The aim is to find the pressure at which the minimum direct gap of TiO2 (Fd-3m) comes to 3.295 eV, within 0.010 eV. Calculations with PBE in VASP are used for this. Runs can be carried out at the following settings only: 0, 1.5, 3 and 4.5 GPa.

The search begins at 0 GPa, with a result of 3.233 eV. The first value, obtained at the extreme setting, falls short of the target. Only one side is left open, and the next run, with 3 GPa, gives 3.366 eV. By a linear estimate from the last two runs, the target lies near 1.4 GPa. The closest available setting, 1.5 GPa, gives 3.301 eV. This value meets the tolerance, and no further runs are needed.